This section shows how to search a set of 10 crystals of space group Cmmm that contain sulfur for a density of 8.2 g/cm³, within 0.1 g/cm³. The density of each candidate is calculated in turn with PBEsol in VASP.

Before we begin, we collect the known values of mean atomic mass for all candidates in a table.

\begin{tabular}{lr}
\hline
candidate & mean atomic mass (u) \\
\hline
KLiTa2S6 & 60.03 \\
Mg3PbSe2S2 & 62.77 \\
CoPb3S4 & 101.10 \\
PtPb3S4 & 118.11 \\
Pb6Te4SeS & 155.39 \\
W2MoS3O6 & 54.65 \\
TiSnS4 & 49.14 \\
Ba3HfSn2S9 & 74.43 \\
Hf3TiS8 & 69.98 \\
ReW2S6O3 & 66.19 \\
\hline
\end{tabular}

Within crystals of space group Cmmm that contain sulfur, earlier results show that the density is mostly higher when the mean atomic mass is higher. This observation guides the choice that follows.

A first calculation is made for TiSnS4. The result is 3.9 g/cm³.

Since the value is too low, the next candidate should have a higher mean atomic mass. We take Pb6Te4SeS (155.39 u) and find 8.2 g/cm³.

This is the crystal we were looking for, and the search ends here after two runs.